The aim was to find the pressure at which the shortest interatomic distance of SiC (P6_3mc) reached 1.850 Å, within 0.004 Å. Calculations with LDA in the unnamed code were used. Runs were possible only at -2, 0, 0.9, 2.1, 4.5, 9, 15 and 30 GPa.

The search started at 0 GPa, which gave 1.871 Å. The value so far was too high. Since pressure usually brings the atoms closer together, the next run used 2.1 GPa, which gave 1.866 Å. From a straight line through the last two points, the target lay at about 8.82 GPa. A run at the nearest available setting, 9 GPa, returned 1.849 Å. The tolerance was met at this point, and the search for 1.850 Å was complete.

Below is the full sequence of runs, given in the order they were performed.

| pressure (GPa) | shortest distance (Å) |
|---|---|
| 0 | 1.871 |
| 2.1 | 1.866 |
| 9 | 1.849 |